Biaxial strain in the (11-20) plane as a control parameter for the maximum zone-centre phonon frequency without LO shift of GaInAs2 (P3m1)

The maximum zone-centre phonon frequency without LO shift of GaInAs2 (P3m1) was calculated with VASP at the PBEsol level for several values of the biaxial strain in the (11-20) plane, until a value of 239.46 cm⁻¹ was reached within 0.60 cm⁻¹. Only the settings -0.75, 0, +0.75 and +1.5 % could be sampled in the calculations.

A value of 243.19 cm⁻¹ resulted from the initial run at 0 %.

A second run at +0.75 % was made to determine the direction, since the first value was too high. It yielded 239.11 cm⁻¹.

The target of 239.46 cm⁻¹ is thus met within the tolerance, and the search was concluded after two runs.